This example shows how to search 10 crystals that contain fluorine for a band gap of 7.72 eV, to within 0.40 eV, by calculating the band gap of one candidate at a time with r2SCAN+D4 in VASP 6.6.1. A separate method, r2SCAN, was used to relax the crystal structures before these calculations were run.

For every candidate we already know the mean atomic mass, as shown in the following table.

```
candidate          mean atomic mass (u)
CaMg3F8 (Pm-3m)                      22
MgF2 (fluorite)                      21
CaF2 (fluorite)                      26
NaBF4 (Cmcm)                         18
BeF2 (P3_121)                        16
Cs2TeBrF6 (Fm-3m)                    59
RbKCa2F6 (Fm-3m)                     32
Cs2SeBrF6 (Fm-3m)                    54
CaMgF4 (P4/mmm)                      23
Ca3MgF8 (Pm-3m)                      25
```

In earlier results for crystals that contain fluorine, the mean atomic mass and the band gap mostly move in opposite directions, with a higher mean atomic mass going with a smaller band gap. This tells us which candidate to pick.

We begin with CaMg3F8, which gives a band gap of 7.16 eV. That falls short of the target, so we choose a candidate with a lower mean atomic mass, namely MgF2 at 21 u. The calculation gives 7.37 eV. That falls within the tolerance, so the search among the crystals is complete.